## Si4SnC5 (Imm2): adjusting biaxial strain in the (001) plane to reach a required volume per atom

In this example, runs with GFN1-xTB in tblite 0.8.0 are made at different settings of biaxial strain in the (001) plane until the volume per atom of Si4SnC5 (Imm2) lies within 0.01 Å³ of 11.54 Å³. Only the settings -1, -0.5, 0, +0.5 and +1 % can be computed.

We begin at 0 %, which yields 11.61 Å³. The value so far is too high. Since stretching a crystal usually gives it more volume, the next setting is −0.5 %, which gives 11.54 Å³. This meets the target of 11.54 Å³ within the tolerance. The search is complete.